### Search for a volume per atom target among crystals of space group Fd-3m

Among 8 crystals of space group Fd-3m, a crystal is sought whose volume per atom is 33.32 Å³ ± 0.30 Å³. Candidates are calculated one by one with PET-OMat-S in UPET 0.3.1.

For every candidate the mean atomic mass is available in advance:

\begin{tabular}{lr}
\hline
candidate & mean atomic mass (u) \\
\hline
Mn2Re2O7 & 54.03 \\
MnO2 & 28.98 \\
Hg2Re2O7 & 80.51 \\
Cd2Re2O7 & 64.48 \\
SnTe2 & 124.64 \\
MgAl & 25.64 \\
KBO2 & 20.48 \\
Zn2Re2O7 & 55.92 \\
\hline
\end{tabular}

In earlier results for crystals of space group Fd-3m, the volume per atom mostly rises with the mean atomic mass: a higher mean atomic mass goes with a larger volume per atom. The candidates are chosen accordingly.

Starting with Cd2Re2O7, the calculated volume per atom is 12.69 Å³.

The result falls short of the target. The next candidate has a higher mean atomic mass: SnTe2 (124.64 u), giving 33.17 Å³.

This crystal is the one sought, and the search ends after two runs.